Which of 11 crystals of space group Cm that contain arsenic has a longitudinal speed of sound of 4.5 km/s, within 0.1 km/s? To find out, the longitudinal speed of sound is calculated for one candidate at a time with PET-MAD-S 1.6 in UPET. Each candidate's volume per atom is available from earlier calculations, and the table that follows sets these values side by side.

| candidate | volume per atom (Å³) |
|---|---|
| Ga6As3P2N | 19.78 |
| Al7Ga2As6P3 | 22.06 |
| Al2Ga4SbAs3P2 | 22.94 |
| Ga5AsN4 | 13.10 |
| Ta2Nb4AsP5 | 16.15 |
| Al6GaSbAs6 | 23.78 |
| Ga3In3SbAs5 | 26.49 |
| Ga2In4As3N3 | 19.51 |
| GaIn4BAs3P3 | 23.19 |
| TaNbW2As8 | 17.71 |
| Ga4SbAsP2 | 22.89 |

Among crystals of space group Cm that contain arsenic, a larger volume per atom has mostly gone together with a lower longitudinal speed of sound in earlier results, and the search uses this to decide which candidate to try. Our first calculation is for Ga5AsN4, and it returns a longitudinal speed of sound of 6.6 km/s. Being above the target, the result points toward a larger volume per atom, so we calculate Ga3In3SbAs5 (26.49 Å³) and find 4.2 km/s. From the last two points, a straight line reaches the target at a volume per atom of about 24.82 Å³. We therefore calculate Al6GaSbAs6, whose volume per atom of 23.78 Å³ is closest, and obtain 5.3 km/s. At this point the search comes to an end without finding the crystal it was after. Both the guiding rule and the earlier results indicate a volume per atom between 23.78 Å³ and 26.49 Å³, but among the candidates not yet tried there is none whose volume per atom lies between these bounds. The closest of the computed values was that of Ga3In3SbAs5, namely 4.2 km/s.